Biaxial strain in the (0001) plane needed for the target volume per atom of Al7GaN8 (P3m1)

Using SevenNet-l3i5 in SevenNet, we search for the biaxial strain in the (0001) plane at which the volume per atom of Al7GaN8 (P3m1) equals 10.646 Å³ within 0.020 Å³. Runs are possible only at -2.25, -1.5, -0.75 and 0 %.

At −1.5 %, the first run gives 10.531 Å³. So far the result is too low, and stretching a crystal usually gives it more volume. The search therefore moves to 0 %, giving 10.763 Å³.

A straight line through the last two results meets the target at about −0.76 %, so we run at the nearest available setting, −0.75 %, and get 10.648 Å³. The target, 10.646 Å³, is met within tolerance. Search complete.